Finding the share of Se replaced by Te at which SnSeS (single layer) reaches a given mean nearest-neighbour distance

Exercise: at which share of Se replaced by Te does the mean nearest-neighbour distance of SnSeS (single layer) reach 2.669 Å, within 0.007 Å? We answer this with PBEsol calculations in VASP 6.6.1. Consider only 0, 25, 50, 75 and 100 %, since runs at any other setting are not possible here.

Start with 0 %. The result is 2.626 Å. At the outermost setting the value is too low. The remaining candidates all lie on one side, and the next is 25 %. This run gives 2.647 Å.

Drawing a straight line through the last two results puts the target near 51 %. The closest setting available is 50 %. It gives 2.656 Å. From the last two runs, a linear estimate gives 86 %. The run at the nearest setting, 75 %, yields 2.691 Å. No available setting meets the tolerance. The target 2.669 Å falls between the results for 50 % and 75 %, which are adjacent settings. The closest result is 2.656 Å, at 50 %. A straight line between the two results gives about 59 % for the target.